Young's modulus across crystals that contain titanium: locating a match

Goal: a Young's modulus of 144.85 GPa, with a tolerance of 6.00 GPa. Candidates: 9 crystals that contain titanium. Method: PET-OMat-S in UPET, one crystal per run. The formation energy of every candidate is known from earlier calculations and listed below.

```
candidate	formation energy (eV/atom)
Ti2Al9W (P4/mmm)	-0.228
Ti2Al9Ni2Cu2 (P3m1)	-0.285
TiRu (CsCl type)	-0.745
TiNbAl3NiRu4 (Amm2)	-0.600
Zr3TiSi4Ge4 (C222)	-0.509
ZrHf3Ti2N6 (Pm)	-1.786
Ti3Al2W3 (R32)	-0.169
TiRuSi4 (R-3m)	-0.312
TiAl6Ni (C2/m)	-0.283
```

The choice rests on earlier results for crystals that contain titanium. There, the Young's modulus is mostly lower where the formation energy is higher.

To begin, TiAl6Ni was calculated. It gives 127.80 GPa.

To bring the value up, the next candidate has a lower formation energy: Ti2Al9Ni2Cu2 (-0.285 eV/atom). It returns 138.45 GPa.

Below target, so TiRuSi4 is chosen for its lower formation energy of -0.312 eV/atom. It yields 146.20 GPa.

This is the crystal that was looked for.